### Screening crystals that contain silver for a target elastic constant C13

This search covers 14 crystals that contain silver. It seeks an elastic constant C13 of 44.31 GPa (tolerance 2.00 GPa) and calculates it with r2SCAN in VASP for one candidate at a time. The mean nearest-neighbour distance of each candidate, known from earlier calculations:

```
candidate,structure,mean nearest-neighbour distance (Å)
BeAg2SnS4,I-42m,2.277
Mg2InAgSe4,I-42m,2.588
AlCd2AgSe4,I-42m,2.495
GaAgSe2,P-4m2,2.488
AlCd2AgTe4,I-42m,2.707
InAg3,P-6m2,2.900
InAgS2,I-42d,2.500
AlCd2AgS4,I-42m,2.369
CuAgBi2O4,P-6m2,2.049
TlAgS2,I-42d,2.548
InAgO,P4/mmm,2.280
CdCuAgSiSe4,I-4,2.404
TlAgO2,R-3m,2.122
YAgO2,R-3m,2.112
```

Earlier results for crystals that contain silver show that those with a larger mean nearest-neighbour distance mostly have a lower elastic constant C13. This guides the choice here.

BeAg2SnS4 is run first and yields 55.62 GPa.

The result exceeds the target, so the search moves to a larger mean nearest-neighbour distance: GaAgSe2 (2.488 Å) yields 49.77 GPa.

A straight line through the last two results puts the target at a mean nearest-neighbour distance of about 2.685 Å. Of those left, AlCd2AgTe4 comes nearest (2.707 Å) and gives 37.49 GPa.

Joining the last two results by a straight line points to a mean nearest-neighbour distance of about 2.585 Å. Among the rest, Mg2InAgSe4, at 2.588 Å, is closest. Its result is 44.39 GPa.

With this result the search is complete: this crystal meets 44.31 GPa.